Which pressure gives ZrHfO4 (Pmmn) a density of 8.446 g/cm³, within 0.009 g/cm³? This is found by calculation, with PBEsol in VASP. The available settings are 0, 1.5, 3 and 4.5 GPa, and no others.

First run at 3 GPa: the result is 8.567 g/cm³. The value so far is too high. Since pressure raises the density, the next setting is 1.5 GPa, on the side this points to. It gives 8.505 g/cm³. The last two runs, joined by a straight line, point to about 0.1 GPa. The run is made at 0 GPa, the nearest setting, and gives 8.440 g/cm³. This lies close enough to the target of 8.446 g/cm³, and the search stops after three runs.